# Finding a crystal with a chosen surface energy among films that contain magnesium

Which of these 14 films that contain magnesium has a surface energy of 0.952 J/m², to within 0.050 J/m²? To find out, we calculate the surface energy for one candidate at a time, using SevenNet-l3i5 in SevenNet 0.13.0.

The following table gives one value per candidate: its mean nearest-neighbour distance, as found in earlier calculations.

| candidate | crystal structure | film | mean nearest-neighbour distance (Å) |
|---|---|---|---|
| Mg2AsCl(11-20) | R3m | 6.5 Å | 2.5523 |
| MgAlInO4(11-20) | R3m | 8.3 Å | 1.9278 |
| MgZn3O4(11-20) | P3m1 | 6.5 Å | 1.9305 |
| MgHg2Te3(100) | I-4m2 | 6.9 Å | 2.8065 |
| LiMgPtSn(110) | F-43m | 6.8 Å | 2.7499 |
| MgZr2O5(001) | Cmcm | 15.6 Å | 2.0147 |
| MgBeSe2(11-20) | P3m1 | 11.6 Å | 2.3025 |
| MgIn2N2(11-20) | R-3m | 6.7 Å | 2.1509 |
| Mg2Sn(111) | antifluorite | 7.8 Å | 2.8837 |
| MgGa3Ni4(10-10) | R-3m | 5.9 Å | 2.4351 |
| Mg2SnS3(010) | Immm | 8.2 Å | 2.6299 |
| MgZnO2(100) | Cmmm | 15.5 Å | 1.9579 |
| LiMg2Pt(110) | Heusler | 11.3 Å | 2.7221 |
| MgSnO3(0001) | R-3 | 9.4 Å | 2.0135 |

Among films that contain magnesium, a larger mean nearest-neighbour distance mostly goes together with a lower surface energy, as earlier results show. This gives us a useful hint for choosing the next candidate. To begin, we calculate MgZr2O5(001) and obtain a surface energy of 1.362 J/m². Since the value exceeds the target, the next candidate should have a larger mean nearest-neighbour distance. The calculation for MgBeSe2(11-20), whose mean nearest-neighbour distance is 2.3025 Å, gives 0.241 J/m². A straight line through the last two results puts the target at a mean nearest-neighbour distance of about 2.1200 Å. Of the candidates left, MgIn2N2(11-20) comes nearest, with 2.1509 Å, and it gives 0.952 J/m². The result for MgIn2N2(11-20), 0.952 J/m², meets the target of 0.952 J/m². The search is finished after three runs.